Calculations with VASP 6.6.1 at the PBEsol level were used to find the pressure for which the mean nearest-neighbour distance of Mg3ZnCd4Te8 (I-4m2) lies within 0.002 Å of 2.724 Å. Only a fixed set of settings could be run, namely 0, 0.5, 1 and 1.5 GPa.

A first run at 0 GPa resulted in 2.744 Å. It is known that pressure usually brings the atoms closer together. Because the current value was too high, this pointed to 1 GPa as the next setting, and the run there gave 2.723 Å. This falls within the tolerance, and the search was complete. Interpolating between the runs, exactly 2.724 Å would be reached at about 0.952 GPa.